Identifying one of the crystals that contain gold with a specified longitudinal speed of sound

This entry records a search among 8 crystals that contain gold for one with a longitudinal speed of sound of 4.4 km/s, to within 0.1 km/s. Candidates are calculated one after another using PBE in VASP 6.6.1.

The table below lists the mean nearest-neighbour distance of the candidates, taken from previous calculations.

```
candidate              mean nearest-neighbour distance (Å)
Ni2AuIr (Pmmm)                                        2.58
Na4Au2SbAs (Amm2)                                     2.83
ScAuGe (half-Heusler)                                 2.72
AlInAu (half-Heusler)                                 2.76
AgAu (P4/mmm)                                         2.91
NaAuHg (P-6m2)                                        2.99
Al5AuS8 (F-43m)                                       2.36
K4AgAuSb2 (C2/m)                                      3.15
```

For crystals that contain gold, previous results indicate that the longitudinal speed of sound is mostly lower when the mean nearest-neighbour distance is larger. This is used to order the candidates.

First, ScAuGe was calculated, giving 4.2 km/s. The result falls short of the target. The next candidate is therefore Ni2AuIr, whose mean nearest-neighbour distance is smaller at 2.58 Å. Its result was 4.4 km/s. This identifies the crystal in question, and no further candidates were examined.